Calculations with GFN1-xTB in tblite 0.8.0 were made for one candidate after another, to find among 9 crystals that contain silicon one with a Young's modulus of 21 GPa within 4 GPa.

The following table gives the mean nearest-neighbour distance of the candidates, as found in earlier calculations.

\begin{tabular}{lrr}
\hline
candidate & structure & mean nearest-neighbour distance (Å) \\
\hline
Si4GeSn3 & P2 & 2.4763 \\
Si4Ge6SnPb & P1 & 2.4811 \\
Si9GeSn6 & R3m & 2.4828 \\
Si2Ge2Sn & Cm & 2.4626 \\
Si4Ge3C & P-43m & 2.2021 \\
Si7GeSnC7 & P3m1 & 1.9688 \\
Si9Sn & I-4m2 & 2.4338 \\
Si2GeSn5 & Cm & 2.6314 \\
SiSn4 & R-3m & 2.6862 \\
\hline
\end{tabular}

In earlier results for crystals that contain silicon, those with a larger mean nearest-neighbour distance had mostly shown a lower Young's modulus. The candidates were selected on this basis.

1. The first candidate was Si4Ge3C, with a Young's modulus of 120 GPa.
2. This was too high, so a crystal with a larger mean nearest-neighbour distance came next: Si9GeSn6, with 2.4828 Å. It gave 32 GPa.
3. The value lay above the target. Si2GeSn5, with a larger mean nearest-neighbour distance of 2.6314 Å, was calculated next and gave 52 GPa.
4. With Si2GeSn5, the result went the wrong way despite the rule of thumb, which showed that the mean nearest-neighbour distance alone did not settle the matter. The search was continued. Since the value was above the target, the search moved to a larger mean nearest-neighbour distance with SiSn4, at 2.6862 Å, which gave 20 GPa.

This crystal was the one sought, and no further candidates were examined.